The search covers 10 crystals with the cubic perovskite structure that contain oxygen for an effective electron mass of 0.498 mₑ, within 0.010 mₑ. Each candidate is run separately with PBE in FLEUR MaX-R8.1. The structures were relaxed beforehand with PBEsol, a different method. The table lists the band gap of each candidate, as known from earlier calculations.

```
candidate  band gap (eV)
CaTiO3               1.9
YAlO3                2.9
BaZrO3               3.2
TaAgO3               1.8
HfSnO3               1.8
GaBiO3               1.4
LaGaO3               3.4
LaAlO3               3.6
SrTiO3               1.9
BaTiO3               1.8
```

The choice is guided by earlier results for crystals with the cubic perovskite structure that contain oxygen: a larger band gap has mostly come with a larger effective electron mass.

The search starts with GaBiO3, which gives 0.201 mₑ.

To go up, the next choice is BaZrO3, whose band gap of 3.2 eV is larger. It gives 0.499 mₑ.

This crystal is the one the search was looking for.